### Control of the lattice parameter a of RuO4 (C2/c) by pressure

The aim was to find the pressure that brings the lattice parameter a of RuO4 (C2/c) to 9.0251 Å, within 0.0200 Å. The calculations used HSE06+D3 in VASP. The calculations are limited to 0, 1, 2 and 3 GPa.

At 0 GPa, the first calculation gave 9.4014 Å. So far the result is too high. It is known that pressure usually shortens the lattice parameters. The search therefore moves to 1 GPa. There the value is 9.1845 Å. A linear estimate from the last two runs places the target near 1.7 GPa. We used the nearest available setting, 2 GPa, and obtained 9.0329 Å. This lies within the tolerance of the target value. No further runs are needed.